Here the task is to tune the share of Se replaced by S until the Debye temperature of ZnSe (zinc blende) is 305 K, within 4 K. The runs are done with PET-OMAD-S in UPET. Keep in mind that runs exist for 0, 25, 50, 75 and 100 % only.

We start at 0 % and get 270 K. With 25 %, the next run gives 286 K. This is the only direction left, because the first run used the last setting at one end of the range and its value was too low. Fitting a straight line through the last two runs gives about 55 % for the target. The next run is therefore at 50 %, the nearest available setting, and gives 305 K. That is close enough to the target of 305 K, and we stop after three runs.